Tuning the strain normal to the plane of Ga2In4AsP5 (Pm) by biaxial strain in the (100) plane

We search for the biaxial strain in the (100) plane at which the strain normal to the plane of Ga2In4AsP5 (Pm) reaches -1.10 % within 0.20 %, computing each run with PBE in VASP 6.6.1. We restrict the calculations to the settings -2, -1, +1 and +2 %, since the setup admits no others.

At +2 %, the first calculation yields -2.00 %. So far the value is too low. We know that a crystal that is stretched in a plane usually gets thinner across it. The next run therefore uses +1 % and returns -0.99 %. The value falls within the tolerance. We stop the search. An interpolation between the runs gives -1.10 % at roughly +1.11 %.